The ionisation energy should be 6.043 eV, within 0.100 eV. Candidates: 12 films with (010) faces, calculated in turn with PBEsol in SIESTA. Geometry relaxation was done separately, with PBE.

Known band gaps of the candidates, from earlier calculations:

| candidate | crystal structure | film | band gap (eV) |
|---|---|---|---|
| Li2ZrO3(010) | C2/c | 13.6 Å | 2.789 |
| TaNbO5(010) | Cm | 9.6 Å | 1.934 |
| AlIn4SbP4(010) | Cm | 8.4 Å | 1.267 |
| SiGeO4(010) | P2_1/c | 8.7 Å | 2.630 |
| AlGa5P6(010) | Cm | 5.8 Å | 0.436 |
| In2O3(010) | Pbcn | 5.6 Å | 0.552 |
| TiO2(010) | Pbca | 4.6 Å | 3.324 |
| Ge2TeS(010) | Cm | 4.0 Å | 1.008 |
| Sc2AlInN4(010) | C2/m | 7.9 Å | 0.628 |
| Si2GeSnC2(010) | Cm | 3.5 Å | 1.217 |
| ZrHfO4(010) | Pc | 15.2 Å | 3.351 |
| Ga2S3(010) | Cc | 6.6 Å | 2.001 |

The choice of candidates follows a trend seen earlier for films with (010) faces. Those with a larger band gap mostly have a higher ionisation energy.

Run 1, ZrHfO4(010): 6.879 eV.

Too high. SiGeO4(010), whose band gap is 2.630 eV, is smaller in band gap and gives 8.302 eV.

SiGeO4(010) went the wrong way despite its band gap, so the band gap alone does not decide. Continuing. To bring the value down, Sc2AlInN4(010) is chosen for its smaller band gap (0.628 eV). Result: 3.905 eV.

A linear estimate puts the target at a band gap of about 1.601 eV. TaNbO5(010) comes nearest with 1.934 eV and yields 6.027 eV.

That is within the tolerance around the target of 6.043 eV, so this crystal is the answer. The search took four runs.